We want to find the pressure at which In2Ag9Au (Cmmm) has a lattice parameter a of 5.740 Å, within 0.008 Å. The runs are done with r2SCAN in VASP 6.6.1. Keep in mind that calculations are available only at 0, 3, 6 and 12 GPa, so the answer has to be one of these settings.

A first run at 0 GPa gives 5.828 Å.

So far the result is too high. Recall that pressure usually shortens the lattice parameters. Following that, we try 6 GPa next and obtain 5.736 Å.

This is within the tolerance, so the search stops here.

An interpolation between the calculated points puts the exact value of 5.740 Å at roughly 5.74 GPa.